Among 11 crystals of space group P-62m, one with a minimum direct gap of 2.89 eV within 0.10 eV is searched for. Each candidate is calculated in turn with PBEsol using VASP.

Values of volume per atom already calculated for the candidates are collected in the following table.

\begin{tabular}{lr}
\hline
candidate & volume per atom (Å³) \\
\hline
Mg2SnF6 & 13.5 \\
BaNaP & 27.8 \\
K5NaSe3 & 35.6 \\
K5AgTe3 & 42.6 \\
BaF2 & 17.2 \\
NaO & 12.3 \\
Mg4AsCl5 & 24.9 \\
BaCl2 & 28.5 \\
NaS & 22.0 \\
K5CuSe3 & 34.7 \\
LiO & 8.1 \\
\hline
\end{tabular}

The choice is guided by a trend seen in earlier results for crystals of space group P-62m: as the volume per atom rises, the minimum direct gap mostly falls. A minimum direct gap of 2.27 eV is obtained for NaO, the first candidate. The result is too low. LiO, whose volume per atom is smaller at 8.1 Å³, follows and gives 2.84 eV. This matches 2.89 eV within the tolerance, so the search is concluded with this crystal.